## Locating the strain along [001] under uniaxial stress that yields a desired transverse strain for BaCaTi2O6 (P4/mmm)

Using LAMMPS 22 Jul 2025 with rigid-ion Morse, we search for the strain along [001] under uniaxial stress that brings the transverse strain of BaCaTi2O6 (P4/mmm) to −0.6 % within 0.1 %. The accessible settings are restricted to -2, -1, +1 and +2 %.

At −1 %, the initial calculation yields 0.3 %.

The value obtained so far is too high. It is known that a crystal that is stretched in one direction usually shrinks across it, so the search moves to +2 % and obtains −0.6 %. The result is close enough to the target of −0.6 %, so no further runs are needed.